### Screening crystals that contain nitrogen for a target density

The search covers 15 crystals that contain nitrogen, with a target density of 13.25 g/cm³ and a tolerance of 0.40 g/cm³. The density of one candidate at a time is calculated with PBEsol in Quantum ESPRESSO 7.5.

Known values of mean atomic mass for all candidates are given below.

```
candidate	structure	mean atomic mass (u)
HfGeN2	P4/mmm	69.8
Ba6In2NF	Fm-3m	108.7
Zr3HfN4	Cmmm	63.5
Al4GaBN6	P3m1	22.7
Ti2MoCN2	Imm2	38.6
B4PN3	P3m1	14.5
Sc3InN4	C2/m	38.2
Y2Sc2InN5	I4mm	45.3
Ta2Nb3VN6	P3	64.6
TiTa2Nb2N5	P-6m2	66.6
ZrVN2	Imm2	42.5
VW2CN2	Cm	76.4
Al2BN3	P-3m1	17.8
W3Mo2N5	Amm2	81.3
TiTaWN3	P-62c	75.8
```

Earlier results for crystals that contain nitrogen show that a higher mean atomic mass mostly comes with a higher density. This trend guides the choice of candidates. The calculation for TiTaWN3, chosen first, gives a density of 11.96 g/cm³. Since the value falls short of the target, a crystal with a higher mean atomic mass is chosen next. This is W3Mo2N5, at 81.3 u, which gives 13.50 g/cm³. This matches the target within the tolerance, so this crystal is the one sought.